At which shear strain between [1-100] and [11-20] does the minimum direct gap of AlGaSbAs (R3m) come to 0.210 eV, within 0.010 eV? The question is addressed by calculations with PBEsol, carried out in VASP. Calculations are available only at 0, +1.5, +3 and +4.5 %, so the question can be answered only for these settings.

The search begins at 0 %, where the result is 0.384 eV. Because the opening run at the extreme end of the range already produced a value above the target, the search could move in one direction only. At +3 % the result was 0.251 eV. A linear estimate based on the last two results gives about +3.9 %. At +4.5 %, the nearest available setting, the value is 0.177 eV. The target 0.210 eV falls between the results for +3 % and +4.5 %, which are adjacent settings. Both miss the tolerance. Closest: +4.5 %, at 0.177 eV. A straight line between the two results crosses the target near +3.8 %.